**Tl (fcc): setting the mean nearest-neighbour distance by shear strain between [001] and [110]**

We look for the shear strain between [001] and [110] that brings the mean nearest-neighbour distance of Tl (fcc) to 3.390 Å (tolerance 0.003 Å), calculating with PBEsol in GPAW. The calculations can be run at 0, +1.5, +3 and +4.5 % and at no other settings.

A first run at 0 % yields 3.409 Å. +1.5 % is tried next and gives 3.391 Å. It was the only direction left, because the first run used an extreme setting and its value was too high. That is close enough to the target of 3.390 Å, and no further runs are needed.